At what biaxial strain in the (001) plane does the volume per atom of NbGa2Ni9 (P4/mmm) reach 11.270 Å³, within 0.020 Å³? Calculations with PBEsol in VASP 6.6.1 answer the question. The calculations could be run only at -2, -1, 0, +1 and +2 %.

At +2 %, the first calculation yields 11.422 Å³. A known effect guides the next step: stretching a crystal usually gives it more volume. The value so far is too high. So the search moves to 0 %. That run gives 11.262 Å³.

This result is close enough to the target of 11.270 Å³. The search is over after two runs. Interpolating between the calculated points gives about +0.10 % for exactly 11.270 Å³.